# CdS (wurtzite): finding the pressure that gives a chosen lattice parameter c

The question is which pressure gives CdS (wurtzite) a lattice parameter c of 6.6713 Å, to within 0.0070 Å. I answered it with Stillinger-Weber calculations in LAMMPS 22 Jul 2025. Runs are only available at 0, 1, 2, 3 and 4 GPa.

At 0 GPa the result is 6.7373 Å.

Pressure usually shortens the lattice parameters. With the current value too high, that points to 2 GPa, and the run there gives 6.6674 Å.

This is within the tolerance, and the search is done.